For Ni4Si3Ge (R3), runs with PET-OMat-S in UPET were used to locate the biaxial strain in the (0001) plane that gives a volume per atom of 11.914 Å³ ± 0.008 Å³. Calculations are available only at the following settings: -1, -0.5, 0, +0.5 and +1 %.

Starting at 0 %, the value obtained is 11.870 Å³. As stretching a crystal usually gives it more volume, and the value obtained so far was too low, the search continued with +1 %. The result was 11.957 Å³. A linear estimate from the last two results places the target near +0.51 %. The closest setting, +0.5 %, gives 11.915 Å³. With this result the target of 11.914 Å³ is met within the tolerance, and the search ends.